Using r2SCAN in VASP, we search for the biaxial strain in the (010) plane at which the mean nearest-neighbour distance of Ba2LaNbO6 (C2/m) equals 2.189 Å, give or take 0.002 Å. Since calculations could be done at -1.5, -0.75, 0, +0.75 and +1.5 % only, the question must be answered among these values.

At 0 %, the starting point, the result is 2.181 Å.

With the value too low, the relevant fact is that stretching a crystal usually moves its atoms apart. Accordingly the next run uses +0.75 %, giving 2.188 Å.

This lies within the tolerance, so 2.189 Å counts as reached after two runs in total.